The question was which of 11 crystals that contain gallium had a band gap of 2.9 eV, within 0.1 eV. The band gap was calculated with optB88-vdW in VASP, one candidate at a time. All structures used here had first been relaxed with r2SCAN. The values of the mean atomic mass, known in advance for each candidate, are collected below.

```
candidate    structure  mean atomic mass (u)
Ga2In3As3P2        R3m                  77.1
ScGaO3              Cm                  32.5
LaScGa2O6        I-42m                  41.9
Al2GaIn2Sb5         Cm                  96.2
Ba2TaGaO6        Fm-3m                  62.1
GaMo2C        P6_3/mmc                  68.4
Ga3In2As5        I-4m2                  81.3
GaAlN2           P-4m2                  31.2
GaAgHg2Te4       I-42m                 136.1
K2GaInS4           I-4                  48.9
GaCuO2            R-3m                  41.3
```

The selection was guided by earlier results for crystals that contain gallium, in which the band gap was mostly smaller where the mean atomic mass was higher.

Starting with Ga2In3As3P2, the calculation gave 0.0 eV. This was too low, so a crystal with a lower mean atomic mass was taken next: GaAlN2, whose mean atomic mass was 31.2 u. It gave 2.9 eV. It was thus the crystal that had been looked for, with a result matching the target of 2.9 eV.